A target formation energy among crystals that contain lanthanum

The target is a formation energy of -3.03 eV/atom, with a tolerance of 0.10 eV/atom, among 13 crystals that contain lanthanum. Each candidate is calculated in turn with PBEsol in VASP. For each candidate, the mean nearest-neighbour distance is already known from earlier calculations:

| candidate | mean nearest-neighbour distance (Å) |
|---|---|
| Ba3LaTaAl3O12 (Amm2) | 2.093 |
| LaSi (Pnma) | 2.800 |
| LaIr3Si2 (P6/mmm) | 2.576 |
| LaIn2PO6 (P-3m1) | 2.153 |
| LaHfN2 (R-3m) | 2.333 |
| KLaTa2O6 (P4/mmm) | 2.162 |
| LiLaAg4Ge4 (P4mm) | 2.678 |
| LaGaIn (P-6m2) | 2.871 |
| La3CI5 (P-1) | 2.771 |
| La2AgPtGe2 (P-6m2) | 2.781 |
| La2TiMnS6 (Fm-3m) | 2.464 |
| LaSc2Ga3N6 (P3m1) | 2.209 |
| La2TiZnO6 (R-3) | 2.045 |

The choice of candidates follows a pattern seen in earlier results for crystals that contain lanthanum: a larger mean nearest-neighbour distance mostly comes with a higher formation energy. Starting with La2AgPtGe2, the calculation gives -0.86 eV/atom. The result exceeds the target. Moving to a smaller mean nearest-neighbour distance, the next candidate is Ba3LaTaAl3O12 (2.093 Å), which gives -3.04 eV/atom. Ba3LaTaAl3O12 meets the target with -3.04 eV/atom, close enough to -3.03 eV/atom, after two runs.